Which of 9 crystals of space group C2 has a shear modulus of 45.6 GPa, within 3.0 GPa? I calculated the shear modulus for one candidate at a time, using PET-OMat-S in UPET 0.3.1. The volume per atom for each candidate, from earlier calculations:

| candidate | volume per atom (Å³) |
|---|---|
| Al2GaIn2Sb5 | 32.52 |
| Cu3Pd7 | 14.42 |
| In2CoAuSn6 | 24.36 |
| In2CuAgSe2S2 | 25.16 |
| SiGeSn2S8 | 27.00 |
| V2Si3Ge | 13.31 |
| Ta4As3P | 17.19 |
| ZnCuAgSnSe4 | 25.49 |
| HfV2O6 | 20.23 |

Among crystals of space group C2, a larger volume per atom has mostly gone with a lower shear modulus in earlier results. That guided the choice here. I started with V2Si3Ge. Its shear modulus comes out as 122.2 GPa. The result is above the target, so I took In2CuAgSe2S2, with a larger volume per atom of 25.16 Å³. It gives 18.1 GPa. A straight line through the last two results puts the target at a volume per atom of about 22.03 Å³. Of those left, HfV2O6 comes nearest (20.23 Å³), and it gives 8.3 GPa. Contrary to expectation from volume per atom, the result for HfV2O6 lies further from the target. The search continues with another candidate. Since the value is too low, the next choice is Cu3Pd7, whose volume per atom is smaller at 14.42 Å³. The result is 44.5 GPa. So this crystal is the one that was wanted, and no further candidates need to be checked.